We sought the crystal among 12 films that contain aluminium whose ionisation energy is 5.3 eV, within 0.1 eV. The ionisation energy was calculated for one candidate at a time with PBEsol in the unnamed code. The following table reports, for each candidate, the mean nearest-neighbour distance obtained in earlier calculations.

```
candidate	crystal structure	film	mean nearest-neighbour distance (Å)
AlGaIn4As6(010)	Cm	12.6 Å	2.518
Al2CuAgTe4(100)	I-42m	9.1 Å	2.545
Al2GaAs3(11-20)	P3m1	6.0 Å	2.442
Sc4AlGaN6(010)	C2/m	9.2 Å	2.049
Zn7Al7As2P5S7(11-20)	–	13 Å, As at the surface	2.307
Al2GaInSbAs3(010)	Cm	6.2 Å	2.493
Al4GaSb5(11-20)	R3m	4.3 Å	2.613
SrAlGaSe4(101)	P4/nbm	12.0 Å	2.466
AlAsN2O(010)	Cc	5.8 Å	1.721
AlGa4As4P(010)	Cm	4.0 Å	2.359
Al3In2P5(100)	Imm2	4.0 Å	2.338
Li3Al2GaO6(010)	C2/m	4.3 Å	1.860
```

In earlier results for films that contain aluminium, crystals whose mean nearest-neighbour distance is larger mostly have a lower ionisation energy. We rely on this trend when selecting candidates.

The first candidate was Zn7Al7As2P5S7(11-20), with an ionisation energy of 5.8 eV. The last result exceeded the target. We therefore moved to a larger mean nearest-neighbour distance and calculated AlGaIn4As6(010) (2.518 Å), obtaining 4.9 eV. From the last two results, a linear estimate puts the target at a mean nearest-neighbour distance of roughly 2.424 Å. Among those left, Al2GaAs3(11-20) is nearest with 2.442 Å. It yielded 5.3 eV. It is therefore the crystal that was looked for. The search required three runs.